Search over 12 crystals of space group R3m for a minimum direct gap of 1.2 eV, within 0.1 eV. Method: r2SCAN. Program: the unnamed code. One candidate per run. Volume per atom for each candidate, from earlier calculations:

\begin{tabular}{lr}
\hline
candidate & volume per atom (Å³) \\
\hline
ZnAl3GaCdO8 & 10.2 \\
ZnPbTeSe & 33.9 \\
Al2SbP & 24.8 \\
Cd4HgTe3Se2 & 32.7 \\
Al2Ga2InSb5 & 30.3 \\
Ca2Zn3Te3Se2 & 31.0 \\
ZnBe3SeS3 & 16.4 \\
Zn3Be2Te3Se2 & 23.9 \\
CdPbTeSe & 28.7 \\
AlBN2 & 8.2 \\
ZnInAsSe & 25.8 \\
Zn5Te4Se & 27.4 \\
\hline
\end{tabular}

For crystals of space group R3m, earlier results indicate that the minimum direct gap is mostly smaller where the volume per atom is larger. The search uses this to decide which candidate to try. Cd4HgTe3Se2 is calculated first. It gives 0.3 eV. That is too low. So the next candidate has a smaller volume per atom: Zn5Te4Se, with 27.4 Å³. It gives 1.2 eV. This crystal meets the target. Done.